## Target mean nearest-neighbour distance for CuAu3Sn4 (P2/m): search over biaxial strain in the (010) plane

We search for the biaxial strain in the (010) plane that brings the mean nearest-neighbour distance of CuAu3Sn4 (P2/m) to 2.7078 Å, allowing 0.0020 Å, using PET-MAD-S 1.6 in UPET 0.3.1. Calculations can be done at -2.4, -1.6, -0.8 and 0 % only, which sets the resolution of the answer.

A first run at 0 % yields 2.7431 Å. The value so far is too high. Since stretching a crystal usually moves its atoms apart, the next run moves to -1.6 %. It gives 2.7190 Å. The straight line through the last two results meets the target at roughly -2.34 %. Running at the nearest setting, -2.4 %, gives 2.7075 Å. This is within the tolerance, so the search stops here.